The task is to find, among 10 elemental crystals, one with a maximum zone-centre phonon frequency without LO shift of 237.96 cm⁻¹ ± 8.00 cm⁻¹. Candidates are calculated one after another with vdW-DF-cx in SIESTA.

The following values of volume per atom come from earlier calculations on the candidates.

```
candidate	volume per atom (Å³)
Ge (I4_1/amd)	19.35
Ag (hcp)	17.14
Mg (hcp)	22.88
In (I4_1/amd)	27.53
Ti (hcp)	16.90
Cu (hcp)	11.49
Sn (I4_1/amd)	27.95
C (diamond)	5.72
Si (I4_1/amd)	15.53
Rh (P6_3/mmc)	13.71
```

A guide for the search comes from earlier results for elemental crystals. Within this group, a larger volume per atom mostly goes with a lower maximum zone-centre phonon frequency without LO shift.

Ag is calculated first, and its maximum zone-centre phonon frequency without LO shift is 185.24 cm⁻¹. Since the value is too low, the next crystal should have a smaller volume per atom. The choice is Si, at 15.53 Å³, and it yields 338.95 cm⁻¹. From the last two points, a straight line suggests a volume per atom of about 16.59 Å³. Among those left, Ti is closest at 16.90 Å³. Its result is 193.05 cm⁻¹. The search is concluded at this step. Given the rule that guided it and the values obtained, the volume per atom sought lies between 15.53 Å³ and 16.90 Å³. Among the candidates that have not been tried, there is none in this range. For comparison, the closest result was that of Ti, at 193.05 cm⁻¹, after three runs in total.